## Setting the mean nearest-neighbour distance of ScAlO3 (Cm) by variation of strain along [001] under uniaxial stress

For ScAlO3 (Cm), the strain along [001] under uniaxial stress is sought at which the mean nearest-neighbour distance equals 1.8636 Å to within 0.0005 Å. The mean nearest-neighbour distance is calculated with SevenNet-l3i5 using SevenNet. Calculations could be carried out only at the following settings: -3.6, -2.4, -1.2 and 0 %.

The series began at 0 %, with a result of 1.8727 Å. The present result is too high, and because stretching a crystal usually moves its atoms apart, the appropriate side of the range is clear. The next run, at -2.4 %, returned 1.8658 Å. According to a linear estimate based on the last two runs, the target lies at about -3.2 %. The nearest possible setting is -3.6 %, and it gave 1.8635 Å. This result falls within the accepted tolerance around the target of 1.8636 Å. No further setting was tested.